This search finds the biaxial strain in the (010) plane that brings the volume per atom of Al8Cu3Ru (C222) to 14.842 Å³, with a tolerance of 0.030 Å³. All runs were done with PBEsol in GPAW. Only the settings 0, +1.2, +2.4 and +3.6 % can be used here, so any value in between has to be judged from these runs.

We start at +1.2 %. This gives 15.014 Å³. At this point the result is too high. It is known that stretching a crystal usually gives it more volume. Following that, the next run uses 0 %, and the value there is 14.835 Å³. This is acceptably close to the target of 14.842 Å³, so the search is complete. Exactly 14.842 Å³ corresponds, by interpolation between the runs, to about +0.05 %.